This section determines, by calculation with PBE in GPAW, the share of In replaced by Al that gives In2BAs2P (I-4m2) a density of 4.4 g/cm³ to within 0.1 g/cm³. At settings other than 0, 25, 50, 75 and 100 %, no runs could be done.

The search begins at 25 %, where the result is 4.8 g/cm³.

Being too high, the result calls for a change of setting whose direction is not yet known. The run at 0 % gives 5.1 g/cm³.

By a linear estimate based on the last two runs, the target lies at about 58 %. The next run is therefore at 50 %, with the result 4.4 g/cm³.

This result is close enough to the target of 4.4 g/cm³, so the search stops here, after three runs in total.